**Strain along [0001] under uniaxial stress as a control on the density of LaLuO3 (P3m1)**

For LaLuO3 (P3m1), we search for the strain along [0001] under uniaxial stress that yields a density of 8.492 g/cm³ within 0.007 g/cm³, running AM05 calculations in Quantum ESPRESSO. Runs are available at -1.6, -0.8, 0, +0.8 and +1.6 % and at no other settings.

The first run, at +1.6 %, gives 8.422 g/cm³. The current result is too low, and stretching a crystal usually lowers its density. The next run therefore uses 0 % and yields 8.496 g/cm³.

This is within the tolerance of the target value, so the search ends. Interpolation between the runs puts exactly 8.492 g/cm³ at about +0.086 %.